Calculations with PET-OMat-S in UPET were used to find which of 14 crystals that contain lithium has a mean nearest-neighbour distance of 3.0324 Å, within 0.0400 Å. We calculated one candidate at a time.

The following table lists the mean atomic mass, which is known for every candidate.

| candidate | structure | mean atomic mass (u) |
|---|---|---|
| CaLi3MnP3 | R-3 | 26 |
| LiTi2 | P6_3/mmc | 34 |
| Li18Si3Pb5 | P3m1 | 48 |
| Li6VBr4Cl4 | I4/mmm | 37 |
| Li2PdC2 | P-3m1 | 29 |
| Li18Si7Ge | P3m1 | 15 |
| Li5MgP | P4/mmm | 13 |
| LiGaS2 | Pna2_1 | 35 |
| Li2ZrF6 | P-31m | 24 |
| LiSbSe2 | P4/mmm | 72 |
| LiAlGe | I4_1md | 36 |
| Li2TaPO6 | R3 | 32 |
| LiNd2AgSb4 | P-4m2 | 111 |
| LiNbO3 | R3m | 30 |

For crystals that contain lithium, earlier results indicate that the mean nearest-neighbour distance is mostly larger where the mean atomic mass is higher. The choice of candidates follows this trend.

1. The first candidate was Li18Si7Ge, with a mean nearest-neighbour distance of 2.5310 Å.
2. The value was too low. The next candidate, Li18Si3Pb5, has a higher mean atomic mass of 48 u, and it gave 2.6841 Å.
3. To raise the result, the next candidate needed a higher mean atomic mass. LiSbSe2, with 72 u, gave 2.7735 Å.
4. Since the value was below the target, we chose a crystal with a higher mean atomic mass. The choice was LiNd2AgSb4, at 111 u, which gave 3.0091 Å.

It is therefore the crystal that was looked for. The search required four runs.